Which share of Ni replaced by Cu brings the bulk modulus of Ni (fcc) to 168.84 GPa, within 4.00 GPa? PET-OMat-S calculations in UPET 0.3.1 give the answer. Calculations can be done at 0, 25, 50, 75 and 100 % and at no other settings.

A first run at 100 % yields 145.25 GPa. The opening run took the outermost setting and fell short of the target. This leaves a single direction open. Moving to 75 % gives 157.29 GPa. From the last two runs, a straight line points to about 51 %. Running at the nearest setting, 50 %, gives 177.84 GPa. The results for 50 % and 75 % lie on either side of the target 168.84 GPa, but neither is within tolerance. The closest is 50 % at 177.84 GPa. A straight line between the two results reaches the target at about 61 %.